The 13 candidates are crystals of space group P-3m1 that contain oxygen, and the aim is a density of 9.8 g/cm³ within 0.1 g/cm³. Calculations use PBEsol in the unnamed code, one candidate per run.

Listed below is the mean atomic mass of each candidate, known beforehand.

```
candidate,mean atomic mass (u)
V4In2BO,58
Ca2CdO3,40
Zr2NbO6,41
LuGa2InO6,53
SrCaO2,40
LaYFe2O6,44
HfIn2PbO4,85
Hf2SnO6,64
LaLuAl2O6,46
Ba3ZrTi2O9,50
Ti3SnPb2O9,55
Sr3Zr2RuO9,46
Ba3ZrNb2O9,56
```

Earlier results for crystals of space group P-3m1 that contain oxygen show that those with a higher mean atomic mass mostly have a higher density. This was used to guide the choice. The search starts with Ba3ZrNb2O9, for which a density of 6.7 g/cm³ is obtained. Below target, so the next candidate has a higher mean atomic mass: Hf2SnO6 at 64 u, giving 9.8 g/cm³. With this, a crystal matching the target of 9.8 g/cm³ is identified. The search ends here.